In this section, the pressure was sought at which the maximum zone-centre phonon frequency without LO shift of C (diamond) reached 1324.0 cm⁻¹ to within 3.0 cm⁻¹. The runs were made with PBEsol in Quantum ESPRESSO. Calculations could be performed at 0, 5, 10, 15 and 20 GPa, and at these settings alone.

At 0 GPa, the first calculation yielded 1309.4 cm⁻¹. A value that was too low came from the first run, which had used the outermost setting. This left settings on a single side, and the run with 10 GPa that came next gave 1337.3 cm⁻¹. The last two runs, joined by a straight line, pointed to about 5.2 GPa. The next run was therefore made at 5 GPa, the nearest setting available, and gave 1323.5 cm⁻¹. The result was therefore close enough to the target of 1324.0 cm⁻¹, and no further runs were made.